One candidate at a time, r2SCAN calculations in VASP 6.6.1 are used to find which of 16 crystals that contain lead reaches a minimum direct gap of 0.88 eV, to within 0.09 eV. The calculations used structures previously relaxed with PBEsol. Already available for all candidates is the mean atomic mass:

```
candidate            mean atomic mass (u)
CaZrTiPbO6 (P4mm)                   48.24
CdPb4Se5 (I-4m2)                   133.61
CsRbPb2Cl6 (P4/mmm)                 84.55
ZrSnPb2O6 (P4mm)                    72.03
TaPb2BiO6 (Amm2)                    90.03
Pb4TeSe2S (Pmm2)                   143.30
Zr2HfPb3O9 (Cmmm)                   75.10
Cd2PbSeS2 (P3m1)                    95.85
CaTi2PbO6 (P4mm)                    43.90
LiPb2BiO6 (R3)                      72.63
GaPb2SbO6 (P4/mmm)                  70.19
ZrSn2PbO6 (Fm-3m)                   63.18
HfPbO3 (I4/m)                       86.74
PbF2 (Pnma)                         81.73
TlPbI2Br (P4/mmm)                  149.06
ZrTiPb2O6 (I4mm)                    64.95
```

Among crystals that contain lead, earlier results indicate that a higher mean atomic mass mostly goes with a smaller minimum direct gap. The choice of candidates was guided by this. For Pb4TeSe2S, taken first, the minimum direct gap is found to be 0.40 eV. This is too low, so a crystal with a lower mean atomic mass is taken next: CdPb4Se5, with 133.61 u. It gives 0.89 eV. With this result the search ends, since this crystal is the one being looked for.